# Picking a crystal from crystals with the cubic perovskite structure that contain silicon by its density

Which of 8 crystals with the cubic perovskite structure that contain silicon had a density of 5.7 g/cm³, within 0.1 g/cm³? To find out, we calculated the density of one candidate at a time, using PBE in the unnamed plane-wave code. Before starting, we collected the known mean atomic mass of each candidate in a table.

```
candidate	mean atomic mass (u)
WSiB3	48.87
VCuSi3	39.75
MgSiSe3	57.86
CoIrSi3	67.08
HfCuSi3	65.26
PtSiPb3	168.95
AuSiSb3	118.07
CsRuSi3	63.65
```

From earlier results we knew that, for crystals with the cubic perovskite structure that contain silicon, the density mostly rose with the mean atomic mass. So when we needed a higher density, we looked at candidates with a higher mean atomic mass.

1. The search started with AuSiSb3. The calculation gave 7.1 g/cm³.
2. The last value was too high, so we looked for a lower mean atomic mass. With 67.08 u, CoIrSi3 fit, and it gave 5.7 g/cm³.

This was the crystal we had been looking for, so the search stopped here.